# Biaxial strain in the (001) plane needed for a chosen minimum direct gap in WMo2S6 (Cm)

For WMo2S6 (Cm), we look for the biaxial strain in the (001) plane that brings the minimum direct gap to 0.48 eV, to within 0.04 eV, using PBE+D3(BJ) calculations in VASP 6.6.1. The available settings are limited to -1.5, 0, +1.5 and +3 %.

We start at 0 %, which gives 0.98 eV. That is above the target, and a single run does not show which way to move, so a second run is made at +3 %. It gives 0.45 eV. Close enough to 0.48 eV, so no further runs are needed. An interpolation between the runs puts the exact value of 0.48 eV at about +2.83 %.